The target is a density of 5.597 g/cm³ for Ge3Sn (P-6m2), to within 0.020 g/cm³. Runs with PET-MAD-S 1.6+D3(BJ) in UPET at different values of the biaxial strain in the (0001) plane are used to locate it. The calculations are restricted to the following settings: -2, -1, 0, +1 and +2 %.

At 0 %, the starting point, the result is 5.430 g/cm³. Because stretching a crystal usually lowers its density, a result that is too low tells us which side of the range to try next. We therefore choose -1 % and obtain 5.511 g/cm³. Based on a linear estimate through the last two runs, the target should lie at about -2.1 %. At -2 %, the nearest available setting, the result is 5.591 g/cm³. The search is therefore complete after three runs.